At which biaxial strain in the (111) plane does the mean nearest-neighbour distance of ZrN (rock salt) come to 2.2963 Å, give or take 0.0010 Å? We answer this with r2SCAN-L runs in VASP 6.6.1. The available settings are limited to -2.4, -1.6, -0.8 and 0 %, and the answer must be sought among these.

We started at -2.4 % and got 2.2763 Å. -1.6 % is the next setting to try, since the current value is too low and stretching a crystal usually moves its atoms apart. It comes out at 2.2830 Å. Drawing a straight line through the last two points puts the target near -0.01 %. So next is 0 %: 2.2959 Å. Close enough to 2.2963 Å, so we're done.